**Selecting among crystals of space group P1 by band gap**

A band gap of 5.07 eV, to within 0.20 eV, is sought among 12 crystals of space group P1. Each candidate in turn is calculated with PBE in VASP. The mean atomic mass of each candidate is already known and is listed below.

| candidate | mean atomic mass (u) |
|---|---|
| GeCl2 | 47.8 |
| MoSi2 | 50.7 |
| Ga8In4N11 | 50.9 |
| NaPr | 82.0 |
| Mg5ZnBe4Te8Se2 | 70.1 |
| In8O11 | 57.6 |
| Sc3In5N4O4 | 51.8 |
| Rb16H | 80.5 |
| H | 1.0 |
| Ga2In3B3N8 | 39.3 |
| ZrS | 61.6 |
| KCl | 37.3 |

The choice is guided by earlier results for crystals of space group P1: within that group, those with a higher mean atomic mass mostly show a smaller band gap.

Beginning with Mg5ZnBe4Te8Se2, the result is 2.23 eV. Too low, so the search moves to a lower mean atomic mass. GeCl2, at 47.8 u, yields 3.30 eV. Since the result falls short of the target, KCl is chosen next for its lower mean atomic mass of 37.3 u. Its value is 5.05 eV. The search therefore ends here, after three runs, with this crystal as the answer.